# Finding the biaxial strain in the (001) plane that gives Cs2SnPbI6 (P4/m) a desired minimum direct gap

To find out which biaxial strain in the (001) plane gives Cs2SnPbI6 (P4/m) a minimum direct gap of 0.444 eV, within 0.010 eV, we carry out a series of PBE calculations in CP2K 2026.2. Before these calculations, all structures were relaxed with PBEsol. Calculations are available only at the following settings: -3.6, -2.4, -1.2 and 0 %.

Starting at 0 %, the result is 0.741 eV. Starting at the limit of the range, the first run gave too high a value. The remaining settings all lie on one side of it. Of these, −2.4 % comes next. Its run gives 0.563 eV. A linear estimate from the last two points puts the target near −4.0 %, so we run at −3.6 %, the closest setting, and obtain 0.451 eV. Since this agrees with 0.444 eV within the tolerance, the search is complete after three runs.